Among 8 crystals of space group I-4 that contain selenium, a crystal with a static permittivity of 11.1, within 0.1, is sought. Candidates are calculated one after the other with PBE in the unnamed plane-wave code. The following table lists the band gap of the candidates, taken from earlier calculations.

```
candidate   band gap (eV)
ZnAl2Se4              2.2
K2CdSiSe4             2.0
ZnAlInSe4             1.5
ZnGa2Se4              1.4
Li2CdSiSe4            2.3
AlCuSiSe4             1.7
ZnAlGaSe4             1.8
Ga2CdSe4              1.3
```

In choosing candidates, use is made of earlier results for crystals of space group I-4 that contain selenium, in which a lower static permittivity was mostly found where the band gap was larger. A first calculation was made for ZnAlInSe4, giving 10.5. The value is too low. The search moves to a smaller band gap. For Ga2CdSe4, with 1.3 eV, the result is 11.1. With this result, the crystal sought is identified, and the search is stopped.